We searched for the share of Pt replaced by Pd that brings the lattice parameter a of Pt2Ge (P-62m) to 6.7176 Å within 0.0005 Å, using r2SCAN in the unnamed code. We can run at 0, 5.56, 8.33 and 16.67 % and at no other setting.

A first calculation at 5.56 % yields 6.7274 Å. This exceeds the target, but a single run cannot show the direction. At 16.67 %, the second run yields 6.7284 Å.

Wrong direction, so we switch to 0 % on the other side and obtain 6.7177 Å. The target, 6.7176 Å, is met within tolerance, and the search ends.